Among 15 bismuth-doped crystals, a crystal with a maximum gap near the Fermi level of 0.67 eV, within 0.10 eV, is sought. Candidates are calculated one after another with PBEsol, using the unnamed plane-wave code.

Values of the distance to the site's neighbours from earlier calculations are available for all candidates and are collected below.

```
candidate   crystal structure                             defect  mean distance to neighbours (Å)
CsGeBr3                   R3m         Bi-doped, cell of 35 atoms                            2.851
MgSnAsP            I2_12_12_1         Bi-doped, cell of 32 atoms                            2.737
SnSiO4                 C222_1         Bi-doped, cell of 24 atoms                            2.114
HfO2                 P4_2/nmc         Bi-doped, cell of 48 atoms                            2.186
ZnGa2O4                spinel         Bi-doped, cell of 28 atoms                            2.200
BaZr2SnO6                Pmm2         Bi-doped, cell of 40 atoms                            2.444
SiGe              zinc blende         Bi-doped, cell of 54 atoms                            2.677
Si3Ge3N8                   Pm         Bi-doped, cell of 28 atoms                            2.129
Ba3ZrHf2O9             P4/mmm         Bi-doped, cell of 30 atoms                            2.216
Mg2ZnCdO4                Pmm2         Bi-doped, cell of 32 atoms                            2.388
BeTe                 wurtzite         Bi-doped, cell of 36 atoms                            2.474
LaScO3                   Pnma         Bi-doped, cell of 40 atoms                            2.626
ZrPtSnSe6                   –  Bi-doped, sheet, cell of 36 atoms                            2.894
GaAs                 wurtzite         Bi-doped, cell of 48 atoms                            2.647
AlGa5As3P3                 Pm         Bi-doped, cell of 24 atoms                            2.607
```

For bismuth-doped crystals, the maximum gap near the Fermi level is mostly smaller where the distance to the site's neighbours is larger, according to earlier results. This relation informs the selection.

The first calculation concerns Bi-doped Si3Ge3N8. Its maximum gap near the Fermi level comes out at 1.20 eV. Because the result lies above the target, the choice falls on a crystal with a larger distance to the site's neighbours, namely Bi-doped Ba3ZrHf2O9 (2.216 Å). The calculated value is 1.48 eV. With Bi-doped Ba3ZrHf2O9, the search moved away from the target rather than toward it, in contradiction to the rule of thumb. Evidently more than the distance to the site's neighbours is involved. The search is carried on from here. Because the result lies above the target, the choice falls on a crystal with a larger distance to the site's neighbours, namely Bi-doped Mg2ZnCdO4 (2.388 Å). The calculated value is 1.55 eV. The result for Bi-doped Mg2ZnCdO4 departs from the expected trend and lies further from the target. This indicates that the distance to the site's neighbours alone does not govern the outcome. The search proceeds nonetheless. To bring the result down, a candidate with a larger distance to the site's neighbours is needed. The next calculation is for Bi-doped AlGa5As3P3, with a distance to the site's neighbours of 2.607 Å, and gives 0.58 eV. This crystal is therefore the one sought, and the search ends here.